### Progress report: number of layers and the band gap of BN (R3m)

My target is a band gap of 4.3 eV for BN (R3m), with a tolerance of 0.1 eV. I vary the number of layers and calculate each setting with LDA (VWN) in FLEUR MaX-R8.1. The starting point was a set of structures relaxed earlier with rev-vdW-DF2. My runs are restricted to 1, 2, 3 and 4 layers.

At 1 layer I get 4.5 eV. Since the first value, taken at one end of the available settings, was too high, the remaining candidates all lie on a single side. Next comes 3 layers, and it gives 4.1 eV.

With the target bracketed by 1 layer and 3 layers, I chose 2 layers between them. The result is 4.3 eV. Since this is within the tolerance, no further runs were needed.